# Identifying a candidate with the required band gap among crystals of two elements

Which of 12 crystals of two elements has a band gap of 3.775 eV, within 0.200 eV? To answer this, candidates are calculated one after another using HSE06 in VASP. Each structure had already been relaxed with PBEsol, and these calculations were performed on the resulting geometries. The table below lists the known mean atomic mass of each candidate.

| candidate | mean atomic mass (u) |
|---|---|
| WAs (I4_1md) | 129 |
| NaH (rock salt) | 12 |
| PtSi4 (Ccce) | 61 |
| InAs (NiAs type) | 95 |
| SrF2 (fluorite) | 42 |
| PrN (rock salt) | 77 |
| CrF2 (P2_1/c) | 30 |
| Si3Ge (R3m) | 39 |
| Li3Sb (Fm-3m) | 36 |
| BiSb (zinc blende) | 165 |
| RuSi (P2_13) | 65 |
| PbI2 (Pnma) | 154 |

Earlier results for crystals of two elements show that those with a higher mean atomic mass mostly have a smaller band gap, and this guides the choice of candidates.

A first calculation, for PtSi4, returns 0.000 eV. With the value below the target, a candidate with a lower mean atomic mass is needed, and NaH (12 u) gives 4.870 eV. A straight line through the two most recent results gives an estimated mean atomic mass of 23 u for the target. CrF2, whose mean atomic mass of 30 u is the nearest available, gives 3.716 eV. This meets the target of 3.775 eV to within tolerance, and the search among the crystals ends.